A crystal with a maximum zone-centre phonon frequency without LO shift of 819.0 cm⁻¹, within 20.0 cm⁻¹, was sought among 14 crystals of space group I-4m2. The maximum zone-centre phonon frequency without LO shift was calculated for one candidate after another with LDA in CP2K. Earlier calculations have already provided the bulk modulus of every candidate. These values are listed here:

| candidate | bulk modulus (GPa) |
|---|---|
| Ge5Pb | 61.3 |
| GaIn2Sb2P | 56.1 |
| Si2SnC3 | 197.7 |
| Hg3SeS2 | 62.3 |
| Si3GeC2 | 158.2 |
| Al2InAs2P | 73.6 |
| Zn5TeSe2S2 | 73.0 |
| In2CuBiSe2 | 54.9 |
| Al3SbAs2 | 67.3 |
| Si4GeSn | 81.7 |
| GaIn2Bi2P | 49.9 |
| GaIn2As2P | 66.9 |
| AlIn2AsP2 | 72.4 |
| Al3P2N | 110.9 |

For crystals of space group I-4m2, a higher bulk modulus has been found in earlier results to go mostly with a higher maximum zone-centre phonon frequency without LO shift. The choice was guided by this. The first calculation was done for In2CuBiSe2 and gave a maximum zone-centre phonon frequency without LO shift of 200.3 cm⁻¹. To bring the result up, Si2SnC3 was taken next, as its bulk modulus of 197.7 GPa is higher. It gave 814.3 cm⁻¹. The tolerance is met, so this is the crystal that was being looked for.